**Finding the pressure that gives ZnPbS2 (R-3m) a set lattice parameter c**

At which pressure does the lattice parameter c of ZnPbS2 (R-3m) reach 19.64 Å, within 0.02 Å? LAK calculations in VASP answer this. Calculations are limited to the settings 0, 2, 4 and 6 GPa.

The first run, at 0 GPa, gives 19.77 Å.

So far the result is too high, and pressure usually shortens the lattice parameters. The search therefore moves to 2 GPa and obtains 19.64 Å.

The target is met at 2 GPa, with 19.64 Å, after two runs in total.